Search over thickness of a film with (001) faces for a target density of states near the Fermi level in Ta (bcc)

The task is to find the thickness of a film with (001) faces at which the density of states near the Fermi level of Ta (bcc) reaches 0.96 states/eV per atom, within 0.01 states/eV per atom, using PBEsol calculations in Quantum ESPRESSO. Runs are possible at 4.9, 9.8, 14.8 and 19.7 Å only, so the answer has to be one of these settings.

Starting at 9.8 Å, the calculation gives 0.83 states/eV per atom. Since the value is below the target and a single run gives no direction, a second run follows at 14.8 Å, giving 0.97 states/eV per atom. Here the target of 0.96 states/eV per atom is met within the tolerance, after two runs in total.